Finding the biaxial strain in the (001) plane at which ZrHfO4 (I4_1/a) reaches a given band gap

We wish to determine the biaxial strain in the (001) plane for which ZrHfO4 (I4_1/a) has a band gap of 4.275 eV, allowing a tolerance of 0.009 eV. Each trial is a calculation with WC, carried out in FLEUR. The crystal structures used here had previously been relaxed with PBEsol. Only the settings -1, -0.5, 0, +0.5 and +1 % may be used for runs. Intermediate values are not accessible.

Starting at 0 %, we obtain 4.235 eV.

This value is too low. One run alone cannot show which way to go, so we next calculate at +1 %, with the result 4.039 eV.

The result moved away from the target. A run on the opposite side, at -1 %, yields 4.279 eV.

The result is within the tolerance, so the target of 4.275 eV is met and no further runs are needed.

For reference, interpolation between the runs gives about -0.909 % as the setting for exactly 4.275 eV.

For reference, the table below lists every run described above, in the order in which it was made.

\begin{tabular}{lr}
\hline
strain (\%) & band gap (eV) \\
\hline
0 & 4.235 \\
1 & 4.039 \\
-1 & 4.279 \\
\hline
\end{tabular}